Which of 15 crystals of four elements has an elastic constant C12 of 136 GPa, within 5 GPa? We calculate the elastic constant C12 one candidate at a time with MACE-MPA-0+D3(BJ) in MACE 0.3.16.

Below, each candidate is listed with its formation energy from earlier calculations.

```
candidate            formation energy (eV/atom)
Na2NbNO6 (R32)                           -1.497
Sb3AsTe4Se2 (R3m)                        -0.138
CuBiAsCl (R3m)                           -0.191
MgZnSn2O6 (R3)                           -2.053
MgAl4CdO8 (F-43m)                        -2.909
CuSbPCl (P3m1)                           -0.222
K2ZnH2Br2 (P4/mmm)                       -0.898
TiCd2SiO6 (Fm-3m)                        -2.235
Hf2SiGeO8 (I-4)                          -3.119
SrTi2SnO6 (Fm-3m)                        -2.914
Mg2Al2Te2S3 (P-3m1)                      -1.049
GaIn3Sb2As2 (P-4m2)                      -0.120
NaCaIn3P4 (P-43m)                        -0.287
CuSbPBr (P3m1)                           -0.165
NaTiCuN2 (P-4m2)                         -0.582
```

Among crystals of four elements, a higher formation energy has mostly gone with a lower elastic constant C12 in earlier results, and the search uses this as a guide. A first run on CuSbPCl yields 34 GPa. The value lies below the target. Next is TiCd2SiO6, whose formation energy of -2.235 eV/atom is lower, and it gives 150 GPa. A straight line through the last two results puts the target at a formation energy of about -1.992 eV/atom. Of the candidates left, MgZnSn2O6 comes nearest with -2.053 eV/atom, and it gives 134 GPa. The search is therefore over: this crystal meets 136 GPa.